Our task is to find the pressure at which K3Sb (P6_3/mmc) has a lattice parameter c of 10.1927 Å, within 0.0400 Å. Calculations with PET-OMAD-S, run in UPET, will answer it. The choice is restricted to 0, 1, 2 and 4 GPa, since these are the only settings at which a run can be made.

Starting at 0 GPa, we find 10.6530 Å. So far the value is too high. Physics gives a clear hint here: pressure usually shortens the lattice parameters. Following that hint, we move to 1 GPa and obtain 10.3787 Å. Drawing a straight line through the last two results, we expect the target at roughly 1.7 GPa. We run at 2 GPa, the closest available setting, and obtain 10.1676 Å. This meets the tolerance, and no further runs are needed.